Among 15 crystals that contain sulfur, a crystal with a band gap of 0.88 eV within 0.09 eV is sought. The band gap is obtained for one candidate after another from WC calculations in Quantum ESPRESSO. The calculations were performed on structures that had been relaxed beforehand with PBEsol.

For all candidates, the mean atomic mass is available in advance, as given in the following table.

| candidate | mean atomic mass (u) |
|---|---|
| Mg3ZnSe2S2 (Cmmm) | 45.04 |
| AgBiS2 (R-3m) | 95.24 |
| HgS (zinc blende) | 116.33 |
| LaScS3 (Pnma) | 56.01 |
| Mg2ZnCdS4 (Pm) | 44.33 |
| Zn4TeSe2S (P-42m) | 72.39 |
| Mg3ZnSeS3 (Amm2) | 39.18 |
| GaInS2 (Pmn2_1) | 62.17 |
| CuS (P6_3/mmc) | 47.80 |
| Bi2SO2 (I4/mmm) | 96.40 |
| Ta2S5 (Pbam) | 74.60 |
| CaLa2S4 (I-42d) | 63.73 |
| RbKS3 (Cmc2_1) | 44.15 |
| MgS (P6_3mc) | 28.18 |
| Zn5Se2S3 (Cm) | 58.10 |

Within crystals that contain sulfur, earlier results show a smaller band gap for most of those with a higher mean atomic mass. This serves as a guide in choosing among the candidates.

The first candidate is Zn5Se2S3, whose band gap comes out as 1.41 eV.

To lower the result, the next crystal has a higher mean atomic mass: Zn4TeSe2S, at 72.39 u. Its calculation gives 0.95 eV.

Zn4TeSe2S meets the target with 0.95 eV, after two runs.